Among 14 crystals of three elements, I searched for one with a formation energy within 0.1000 eV/atom of -1.4772 eV/atom, calculating the candidates one at a time with r2SCAN in the unnamed plane-wave code.

The following table shows, for every candidate, the mean nearest-neighbour distance known from earlier calculations.

```
candidate           mean nearest-neighbour distance (Å)
ScIn5N6 (P31m)                                    2.136
Co2Ni5Pt (I4/mmm)                                 2.519
ThTi2O6 (C2/c)                                    1.958
YAl2N3 (P2_1/m)                                   2.020
TaAl3Rh2 (P4mm)                                   2.566
LiCuO (I4/mmm)                                    1.873
ScAlO3 (C2/c)                                     1.908
HfNbC2 (P-3m1)                                    2.311
SnPb5O8 (P4_22_12)                                2.135
CuIrMo2 (Pmm2)                                    2.685
Hf3TiN4 (Pm-3m)                                   2.234
Zr5C2N3 (P-6m2)                                   2.330
TaNb5O15 (P1)                                     1.918
Zr3Ta5N8 (Amm2)                                   2.217
```

I relied on a trend seen in earlier results for crystals of three elements: where the mean nearest-neighbour distance is larger, the formation energy is mostly higher as well.

My first calculation was for CuIrMo2. The result is -0.0539 eV/atom. Too high, so I looked for a smaller mean nearest-neighbour distance and took Zr5C2N3 (2.330 Å). The result is -1.0659 eV/atom. The linear estimate from the last two results is a mean nearest-neighbour distance of about 2.186 Å. Among the remaining crystals, Zr3Ta5N8 with 2.217 Å is nearest, and its result is -1.4491 eV/atom. This crystal is the one I was looking for.